# A target band gap among crystals that contain aluminium

The aim is to find, among 9 crystals that contain aluminium, one with a band gap of 2.005 eV, within 0.080 eV. Candidates are calculated one by one with HSE06@PBE in GPAW. Atomic positions and cells were first relaxed with r2SCAN.

The table lists the known mean atomic mass for each candidate.

```
candidate            structure  mean atomic mass (u)
AlIn2Sb3                C222_1                103.65
AlIn3N4                     Pc                 53.43
YAlO3                     Pnma                 32.78
AlBiO3        cubic perovskite                 56.79
Al6Sb3As2P                  Pm                 59.00
ZnAl2GeN4                   Pm                 31.00
AlGaIn4Sb2P4                Cm                 76.95
Al2InAs2P                 Imm2                 58.27
AlInP2                     R3m                 50.94
```

The choice is guided by earlier results for crystals that contain aluminium: where the mean atomic mass is higher, the band gap is mostly smaller.

The search starts with ZnAl2GeN4, which gives 3.058 eV. That is too high, so the next candidate has a higher mean atomic mass: AlInP2, at 50.94 u. It gives 2.044 eV. This is the crystal that was looked for, so the search ends.